Question: at which strain along [1-100] under uniaxial stress does the mean nearest-neighbour distance of NiO2 (CdI2 type) reach 1.8525 Å, within 0.0010 Å? Answered by calculations with r2SCAN+D3(BJ) in the unnamed plane-wave code. The calculations can be done at -1.6, -0.8, 0, +0.8 and +1.6 % and at no other settings.

The first calculation, at 0 %, yields 1.8559 Å. With the value too high, -1.6 % is taken next, since stretching a crystal usually moves its atoms apart. Obtained: 1.8443 Å. The last two runs, joined by a straight line, put the target near -0.47 %. At -0.8 %, the nearest setting, the result is 1.8500 Å. The target 1.8525 Å falls between the results of the neighbouring settings -0.8 % and 0 %. Neither is within tolerance. Best available: -0.8 %, 1.8500 Å. By linear interpolation the target would be reached near -0.46 %.

For reference, the full sequence of runs is tabulated below.

```
strain (%)  mean nearest-neighbour distance (Å)
0                                        1.8559
-1.6                                     1.8443
-0.8                                     1.8500
```